Goal: a band gap of 5.01 eV for RbK5Cl6 (C2/m), within 0.01 eV, by adjusting the biaxial strain in the (100) plane. Calculations: PBEsol, Quantum ESPRESSO 7.5. The only settings available for runs are 0, +0.75, +1.5 and +2.25 %.

I began with +1.5 % and got 4.97 eV.

That is too low, and one run does not show which way to go, so I tried 0 %. It gives 5.05 eV.

Drawing a straight line through the last two results puts the target near +0.75 %. So next is +0.75 %, giving 5.01 eV.

The target of 5.01 eV is met within the tolerance, and the search stops.